The aim is to identify, among 8 films that contain silicon, one with an electron affinity of 4.65 eV within 0.09 eV. The candidates are calculated one after the other with PBEsol+D3 in SIESTA. Relaxation of the crystal structures had been carried out with PBEsol before the present calculations were made.

The table below lists the band gap of the candidates, as obtained in earlier calculations.

| candidate | crystal structure | film | band gap (eV) |
|---|---|---|---|
| MgSiN2(100) | Pna2_1 | 5.3 Å | 2.522 |
| Be3Si3SbP5(11-20) | – | 11 Å, Sb at the surface | 0.210 |
| SiGeO4(001) | P2_1/c | 9.4 Å | 2.470 |
| SiO2(0001) | P3_221 | 7.3 Å | 3.696 |
| Be3Si3AsP5(11-20) | – | 11 Å, As at the surface | 0.165 |
| SiC(110) | zinc blende | 4.6 Å, H-capped | 2.577 |
| Si3N4(0001) | P6_3/m | 7.3 Å | 1.755 |
| Si2GeN4(100) | P2_1/m | 13.5 Å | 1.280 |

In earlier results for films that contain silicon, the electron affinity mostly falls as the band gap rises, a larger band gap going with a smaller electron affinity. This trend guides the selection.

The calculation is first performed for Si2GeN4(100), yielding an electron affinity of 5.60 eV. The value is too high. The next candidate is therefore SiGeO4(001), whose band gap is larger, at 2.470 eV, and for which 4.60 eV is obtained. With this, the crystal that was sought has been found.